Target: mean nearest-neighbour distance of TiVO4 (I-4m2) at 1.875 Å ± 0.002 Å. Variable: pressure. Method PBEsol, program Quantum ESPRESSO. Runs are available only at 0, 4, 8, 12 and 16 GPa.

Initial setting 0 GPa, result 1.909 Å. Because pressure usually brings the atoms closer together, a value that is too high calls for a step toward 4 GPa. Run at 4 GPa: 1.899 Å. From a linear fit to the last two runs, target near 13.6 GPa. Closest setting 12 GPa gives 1.882 Å. Estimate by straight line: 15.3 GPa. Next run at 16 GPa: 1.875 Å. The result is close enough to 1.875 Å. Search ends.